Finding the pressure at which H7C11N (P2_1/c) reaches a target minimum direct gap

The aim of this search is to find the pressure at which the minimum direct gap of H7C11N (P2_1/c) reaches 1.993 eV, within 0.008 eV. Each setting is checked by a calculation with rVV10 in VASP 6.6.1. The available settings are 0, 1, 2 and 4 GPa, and runs at any other setting are not possible.

A first calculation at 0 GPa yields 2.046 eV. With the starting setting at the edge of what is available and its result above the target, the search can only proceed in one direction. It moves to 2 GPa, where the calculation returns 1.940 eV.

A straight line through the last two runs reaches the target at about 1.0 GPa. The nearest available setting is 1 GPa, which gives 1.989 eV. This result lies within the tolerance around the target of 1.993 eV, so the search stops here after three runs.